**Setting biaxial strain in its plane so that Pt3SeS5 (single layer) has the wanted mean nearest-neighbour distance**

Which biaxial strain in its plane gives Pt3SeS5 (single layer) a mean nearest-neighbour distance of 2.3957 Å, within 0.0008 Å? Each run is a PBEsol calculation in GPAW. The available settings are 0, +0.75, +1.5 and +2.25 %, and no runs can be made at other values.

Initial setting 0 % gives 2.3900 Å. So far the result is too low. Because stretching a crystal usually moves its atoms apart, the search moves to +1.5 %. The result there is 2.4010 Å. A straight line through the last two runs reaches the target at about +0.78 %. Nearest available setting: +0.75 %, giving 2.3954 Å. This is within the tolerance, so the search ends.